### Matching a required mean nearest-neighbour distance within a set of crystals that contain boron

The task is to find which of 9 crystals that contain boron has a mean nearest-neighbour distance of 2.4931 Å, within 0.0100 Å. The mean nearest-neighbour distance is calculated with PBEsol in the unnamed plane-wave code, one candidate at a time.

The following table lists the known mean atomic mass of every candidate.

| candidate | mean atomic mass (u) |
|---|---|
| YHf2B6 (R-3m) | 56.75 |
| CuBSe2 (I-42d) | 58.07 |
| In3BBiAs3 (Amm2) | 98.63 |
| LaPt2B2C (I4/mmm) | 93.78 |
| FeNi3B4 (Pm) | 34.40 |
| TiTaB2 (P4/mmm) | 62.61 |
| Ta8Nb2B5 (C2/m) | 112.50 |
| ReB2 (R-3m) | 69.28 |
| LaAl2BO6 (R32) | 29.97 |

For crystals that contain boron, previous results indicate that the mean atomic mass and the mean nearest-neighbour distance tend to rise together, those with a higher mean atomic mass mostly having a larger mean nearest-neighbour distance. We use this to pick candidates.

The first candidate is ReB2, whose mean nearest-neighbour distance comes out as 1.9105 Å. The result lies below the target. We therefore turn to a crystal with a higher mean atomic mass, namely In3BBiAs3 (98.63 u), and obtain 2.4867 Å. This crystal is therefore the one we were looking for.